For ScN (rock salt), the share of Sc replaced by Ti is sought at which the density comes to 4.81 g/cm³, with a tolerance of 0.06 g/cm³. The runs are PBE calculations performed in VASP 6.6.1. Within the present scheme, calculations are possible exclusively at 0, 25, 50, 75 and 100 %.

A first calculation at 75 % gives 5.07 g/cm³. The first result lies above the target, but the direction in which to proceed cannot be inferred from one run. At 25 %, the value is 4.52 g/cm³. The straight line through the two most recent results meets the target at roughly 51 %. At 50 %, the nearest setting that can be used, the calculation gives 4.79 g/cm³. This value meets the target of 4.81 g/cm³ within the tolerance, and no further run is needed.